**LuH2 (fluorite): setting the density of states near the Fermi level by thickness of a film with (110) faces**

Goal: find the thickness of a film with (110) faces at which LuH2 (fluorite) has a density of states near the Fermi level of 0.193 states/eV per atom within 0.004 states/eV per atom, using PBE calculations in SIESTA. Runs are possible only at 3.5, 7.1, 10.6 and 14.2 Å.

With 10.6 Å as the starting point, the value is 0.214 states/eV per atom. With the value above target and no direction yet known, a run at 7.1 Å follows and yields 0.220 states/eV per atom. That step went the wrong way, so 14.2 Å, on the other side, is next. It gives 0.194 states/eV per atom. The target of 0.193 states/eV per atom is met within the tolerance, and the search is complete after three runs.